## On the biaxial strain in the (001) plane required for a chosen volume per atom in Y3In5N8 (Cmm2)

For Y3In5N8 (Cmm2), the volume per atom is to be brought to 13.53 Å³, within 0.05 Å³, by varying the biaxial strain in the (001) plane. Calculations with PET-OMAD-S in UPET supply the values. Calculations are available only at -2.4, -1.2, 0, +1.2 and +2.4 %.

The first run, at 0 %, gives 13.21 Å³.

It is established that stretching a crystal usually gives it more volume. With the value so far too low, the search continues at +2.4 %. The result is 13.66 Å³.

By a linear estimate from the two most recent runs, the target lies at about +1.7 %. At +1.2 %, the nearest available setting, the result is 13.43 Å³.

No available setting reaches the target of 13.53 Å³ within the tolerance. It lies between the results for the neighbouring settings +1.2 % and +2.4 %. The closer of these is +1.2 %, which gives 13.43 Å³. By linear interpolation, the target would be reached at about +1.7 %.